## Which of the crystals of three elements has the wanted density

Which of 14 crystals of three elements has a density of 6.61 g/cm³, within 0.20 g/cm³? To find out, the density is calculated with PET-MAD-S 1.6 in UPET for one candidate at a time. The mean atomic mass of each candidate is already known and is listed in the table below.

```
candidate     structure  mean atomic mass (u)
Sc2SnSe4          I-4m2                 74.93
Ti3Al11W2          P4mm                 50.51
HfTi7S8           P-6m2                 48.13
Ag2PtF6           P-3m1                 58.31
Li3ZnSn             R3m                 40.98
Ni2PI                Cm                 68.81
VAg3O4             C2/c                 54.82
Na2AgSn        P6_3/mmc                 68.14
RuWO4           P-42_1m                 58.15
RbNa2S3            Amm2                 37.94
LiZnP      half-Heusler                 34.43
Ge3Sn5Pb2            Cm                122.58
NaRhO2             R-3m                 39.47
YZrHf2             Pmm2                134.28
```

To guide the choice, we rely on earlier results for crystals of three elements: in these, a higher mean atomic mass is mostly found together with a higher density.

We begin with Ti3Al11W2, whose density comes out at 5.47 g/cm³. To raise the value, the next candidate is Ni2PI, with a higher mean atomic mass, namely 68.81 u. Its result is 6.49 g/cm³. This value lies within the tolerance of the target, so this crystal is the one we were looking for.